Tuning the lattice parameter b of Ge4Se3S (Pm) through the share of Ge replaced by Sb

The question addressed by these rev-vdW-DF2 calculations in VASP 6.6.1 is at which share of Ge replaced by Sb the lattice parameter b of Ge4Se3S (Pm) equals 3.822 Å, within a tolerance of 0.003 Å. Runs can be performed at 0, 6.25, 12.5 and 25 %, and at no settings in between.

We start at 25 %, where the calculation yields 3.752 Å. The opening run sat at one end of the available settings, and the value it produced was too low. The remaining candidates all lie on one side, so 12.5 % comes next. Its result is 3.815 Å. Since the change was in the right direction but too small, the next calculation goes further, to 6.25 %, and gives 3.822 Å. That value is close enough to the target of 3.822 Å, and no further runs are needed.